# Biaxial strain in the (001) plane needed to reach a target electron mean free path at 300 K in ScAs (rock salt)

Using r2SCAN in the unnamed plane-wave code, we determine at which biaxial strain in the (001) plane the electron mean free path at 300 K of ScAs (rock salt) comes to 33.13 nm, within 0.30 nm. Keep in mind that runs exist only for -2.4, -1.2, 0, +1.2 and +2.4 %, so the answer must be one of these settings.

We begin at 0 %, where the calculation gives 31.24 nm.
This is too low, and with only one run it is not yet clear which way to go. A second run is therefore made at -1.2 %, giving 32.30 nm.
A straight line through the last two runs reaches the target at about -2.1 %. The nearest available setting is -2.4 %, which gives 33.18 nm.
That result is close enough to the target of 33.13 nm, and no further runs are needed.